Using the share of Ga replaced by In to bring the mean nearest-neighbour distance of Al4Ga3As6P (Cm) to a chosen value

What we set out to find was the share of Ga replaced by In that brought the mean nearest-neighbour distance of Al4Ga3As6P (Cm) to 2.478 Å within 0.002 Å, using PBE calculations in SIESTA 5.4.2. Only the settings 0, 33.3, 66.7 and 100 % are admissible for the calculations.

We opened with a run at 0 %. It returned 2.464 Å. That first run, at the outermost setting, gave a value that was too low. Nothing lay past it, so we went the other way to 66.7 %, and the result was 2.486 Å. Joining the last two results with a straight line pointed to about 42 % for the target. The run at 33.3 %, the nearest available setting, gave 2.477 Å. This was close enough to 2.478 Å, so no further runs were needed.